### Tuning the density of Sr2CaO3 (P-3m1) through the biaxial strain in the (0001) plane

Calculations with GPAW, using PBE, are employed to determine the biaxial strain in the (0001) plane at which the density of Sr2CaO3 (P-3m1) equals 4.293 g/cm³ to within 0.010 g/cm³. Calculations are, however, available only at -2.4, -1.2, 0, +1.2 and +2.4 %, so the answer must be drawn from these settings alone.

We begin at 0 %, which gives 4.434 g/cm³.

Because stretching a crystal usually lowers its density, a value that is too high indicates which side of the range to explore. The next run, at +2.4 %, yields 4.290 g/cm³. With the target met to within the tolerance, nothing further is required.